## Locating a crystal with a given work function among films with (010) faces that contain silicon

Using VASP with PBEsol, we calculate the work function of 9 films with (010) faces that contain silicon, one at a time, looking for a value of 4.202 eV within 0.040 eV. Earlier calculations have already provided the mean nearest-neighbour distance for all the candidates, which are listed here.

| candidate | crystal structure | film | mean nearest-neighbour distance (Å) |
|---|---|---|---|
| TiSi(010) | Cmmm | 10.3 Å | 2.617 |
| SiC(010) | Cm | 7.4 Å | 1.756 |
| Ti2SiGe(010) | P-6m2 | 5.2 Å | 2.509 |
| TiIrSi(010) | Pnma | 7.7 Å | 2.397 |
| TiPdSi2(010) | Pmc2_1 | 14.3 Å | 2.427 |
| CoNiSiGe(010) | Pmc2_1 | 11.7 Å | 2.265 |
| PdPtSi2(010) | Pmn2_1 | 16.6 Å | 2.412 |
| CoCuSiGe(010) | Pmc2_1 | 11.5 Å | 2.308 |
| NiPtSiGe(010) | Pmc2_1 | 5.9 Å | 2.324 |

To guide the choice, we rely on earlier results for films with (010) faces that contain silicon: where the mean nearest-neighbour distance is larger, the work function is mostly smaller. The search begins with TiPdSi2(010), for which the result is 4.722 eV. Since the value is too high, we try TiSi(010), whose mean nearest-neighbour distance is larger at 2.617 Å. The result is 3.725 eV. A linear estimate from the last two results suggests a mean nearest-neighbour distance of about 2.526 Å. Among those left, Ti2SiGe(010) is nearest, with 2.509 Å. Its result is 3.878 eV. Over three runs, no crystal matched. Taking the results and the search rule together, the mean nearest-neighbour distance of the crystal sought ought to lie between 2.427 Å and 2.509 Å. No candidate left untried has a value in that range, so the search ends here. The best result was 3.878 eV, for Ti2SiGe(010).